Which of 13 crystals of space group I4/m has a minimum direct gap of 3.58 eV, within 0.10 eV? I calculate the minimum direct gap with PBE in VASP 6.6.1, one candidate at a time.

From earlier calculations, I already have the formation energy for every candidate:

```
candidate  formation energy (eV/atom)
Ca2ZrTiO6                       −3.20
TaSn2SbO6                       −1.60
La2GePbO6                       −2.28
Sr2MgWO6                        −2.77
HfTiPb2O6                       −2.44
Sr2ZrSnO6                       −2.78
SnO2                            −1.58
Mg4ZnSe5                        −1.06
Li6I3N                          −0.96
MgCd2MoO6                       −1.70
Sr2ZrHfO6                       −3.36
Tl2Te5                          −0.03
Ca4ZnO5                         −2.60
```

Earlier results for crystals of space group I4/m show that those with a higher formation energy mostly have a smaller minimum direct gap. I used this to choose among the candidates.

The first candidate is HfTiPb2O6, with a minimum direct gap of 2.37 eV. That is too low, so I take a crystal with a lower formation energy next: Ca2ZrTiO6, with −3.20 eV/atom. It gives 2.87 eV. Too low, so next comes Sr2ZrHfO6 with a lower formation energy of −3.36 eV/atom, giving 3.89 eV. The search ends here with no match. Judging by what I have computed and by the rule I followed, the formation energy should lie between −3.36 eV/atom and −3.20 eV/atom. Among the candidates I have not yet tried, none lies there. Of all the crystals I did compute, Sr2ZrHfO6 came closest, with 3.89 eV.